To find which of 9 crystals that contain magnesium has a density of states near the Fermi level of 0.27 states/eV per atom within 0.02 states/eV per atom, candidates are calculated singly with LDA in Quantum ESPRESSO 7.5. Structures used here come from an earlier relaxation with PBE. The candidates and their known mean atomic masses are:

```
candidate,mean atomic mass (u)
Mg2Sn (antifluorite),56
MgCuO2 (P-6m2),30
MgNiPCl (I-4m2),37
Mg2CuAg (P4/mmm),55
MgPtSb (half-Heusler),114
Mg2CuGeO4 (Cm),31
BaSrMgReO6 (F-43m),53
Mg2Co (CdI2 type),36
Mg3Sn (Cu3Au type),48
```

For crystals that contain magnesium, earlier results link the mean atomic mass to the density of states near the Fermi level: where the mean atomic mass is higher, the density of states near the Fermi level is mostly lower. The choice of candidates follows this. First, BaSrMgReO6 is calculated: 0.50 states/eV per atom. Too high, so the search moves to a higher mean atomic mass. Mg2Sn, with 56 u, gives 0.09 states/eV per atom. Too low, so the search moves to a lower mean atomic mass. Mg2CuAg, with 55 u, gives 0.30 states/eV per atom. Closest result: Mg2CuAg, with 0.30 states/eV per atom. According to the results and the search rule, the wanted mean atomic mass lies between 55 u and 56 u. None of the untried candidates has a value there.